**Screening crystals that contain titanium for a required minimum direct gap**

We look among 9 crystals that contain titanium for one with a minimum direct gap of 1.03 eV, to within 0.05 eV. Each candidate is calculated separately with PBEsol+U in Quantum ESPRESSO. Each candidate's mean atomic mass is known beforehand and appears in the table below.

\begin{tabular}{lrr}
\hline
candidate & structure & mean atomic mass (u) \\
\hline
MgTiO3 & R3m & 24.0 \\
TiO2 & Fd-3m & 26.6 \\
TiZnF6 & R-3 & 28.4 \\
LaTi2TaO8 & I-4m2 & 45.3 \\
PbTiO3 & Amm2 & 60.6 \\
TiSiO4 & I-4m2 & 23.3 \\
CaTiO3 & R3m & 27.2 \\
BaTiSe3 & P3m1 & 84.4 \\
ZrTiO4 & I-4m2 & 33.8 \\
\hline
\end{tabular}

For crystals that contain titanium, previous results indicate that the minimum direct gap mostly falls as the mean atomic mass rises: a higher mean atomic mass tends to mean a smaller minimum direct gap. The choice of candidate follows this trend.

Starting with PbTiO3, we obtain 2.40 eV.

Too high. We move to a crystal with a higher mean atomic mass, namely BaTiSe3 (84.4 u), which gives 1.02 eV.

This is close enough to the target, and the search among the candidates ends here after two runs.